We want the biaxial strain in the (0001) plane at which Mg2AsCl (P3m1) has a volume per atom of 23.210 Å³, give or take 0.090 Å³. To find it we run PBE calculations with GPAW 26.7.0. We're limited here, because the only settings available for a run are -2.4, -1.2, 0, +1.2 and +2.4 %.

Beginning at 0 %, the result is 23.588 Å³. The value so far is too high, and since stretching a crystal usually gives it more volume, the next setting to try is −2.4 %, which gives 22.736 Å³. Following a straight line through the last two results lands us near −1.1 %. Running at the closest setting, −1.2 %, we get 23.162 Å³. That is within the tolerance of the target, so the search stops here.